**The Young's modulus of crystals that contain mercury and the search for a target value**

Here 10 crystals that contain mercury are screened for a Young's modulus of 36.66 GPa, within 2.00 GPa. The Young's modulus of each candidate is computed separately with PET-MAD-S 1.6 in UPET 0.3.1.

Earlier calculations give the mean nearest-neighbour distance of every candidate. These values are collected in the table below.

| candidate | mean nearest-neighbour distance (Å) |
|---|---|
| CdHg2Te2Se (P3m1) | 2.76 |
| Mg2Hg3Te4S (Cm) | 2.71 |
| Zn3Hg3Te5Se (P31m) | 2.65 |
| HgTe (P3_121) | 2.70 |
| BeHgS2 (P3m1) | 2.20 |
| Zn2Hg3Te4Se (Imm2) | 2.66 |
| MgHg7Se2S6 (P3m1) | 2.56 |
| Hg5Te4Se (I-4) | 2.77 |
| Be3CdHgSe5 (Imm2) | 2.34 |
| Mg2ZnHgTe4 (R3m) | 2.75 |

Among crystals that contain mercury, a larger mean nearest-neighbour distance mostly goes with a lower Young's modulus, as earlier results show. The search uses this to choose the next candidate.

1. The search starts with CdHg2Te2Se, which gives 28.99 GPa.
2. A result that is too low calls for a smaller mean nearest-neighbour distance. The candidate HgTe has 2.70 Å. It yields 17.96 GPa.
3. The result for HgTe runs against the expected trend. Thus the mean nearest-neighbour distance is not the only factor. Since the result is too low, MgHg7Se2S6 is chosen next for its smaller mean nearest-neighbour distance of 2.56 Å. It yields 37.63 GPa.

With this result, the target of 36.66 GPa is met within the tolerance. The crystal sought has thus been found.